Among 14 crystals of two elements, a crystal with a density of 10.4 g/cm³, within 0.3 g/cm³, was sought. Candidates were calculated one after another with HSE12 in the unnamed code.

The mean atomic mass was already known for every candidate, as listed below.

| candidate | structure | mean atomic mass (u) |
|---|---|---|
| AlPd7 | I4/mmm | 96.49 |
| Cu8W | I4/mmm | 76.91 |
| Mo3Sn | Pm-3n | 101.64 |
| AlCu7 | I4/mmm | 58.98 |
| ZnTe | NiAs type | 96.49 |
| AuSn | NiAs type | 157.84 |
| TaC | rock salt | 96.48 |
| Y2Se3 | P-3m1 | 82.95 |
| Zr3Sn | Pm-3n | 98.10 |
| NbAs | WC type | 83.91 |
| MoN | P6_3/mmc | 54.98 |
| MgSe | rock salt | 51.64 |
| W18O49 | P2/m | 61.09 |
| NbRh3 | Cu3Au type | 100.41 |

For crystals of two elements, earlier results showed that the density was mostly higher where the mean atomic mass was higher. The search made use of this.

MoN was calculated first and gave 9.4 g/cm³.

A result that low called for a higher mean atomic mass. The next candidate, W18O49, with a mean atomic mass of 61.09 u, gave 7.8 g/cm³.

The result for W18O49 moved away from the target, against the rule of thumb, so the mean atomic mass was not all that counted. The search went on. Since the value was below the target, the search moved to a higher mean atomic mass with NbAs, at 83.91 u, which gave 8.1 g/cm³.

Since the value was below the target, the search moved to a higher mean atomic mass with Mo3Sn, at 101.64 u, which gave 10.4 g/cm³.

This crystal met the tolerance, and the search stopped after four runs.